The task is to find the strain along [001] under uniaxial stress at which PbTiO3 (P4mm) has a Young's modulus of 117 GPa, to within 2 GPa. The Young's modulus is calculated with PBEsol in Quantum ESPRESSO 7.5. Runs are possible at -4.5, -3, -1.5 and 0 % and at no other setting.

We start at 0 %. The result is 106 GPa. Next comes -3 %, which gives 131 GPa. It is chosen because the first run, made at the extreme setting, gave a value that was too low, so only settings on the opposite side are left to try. A linear estimate based on the last two runs gives about -1.3 %. Running at the nearest setting, -1.5 %, yields 117 GPa. The search is therefore complete after three runs, with the result within the tolerance.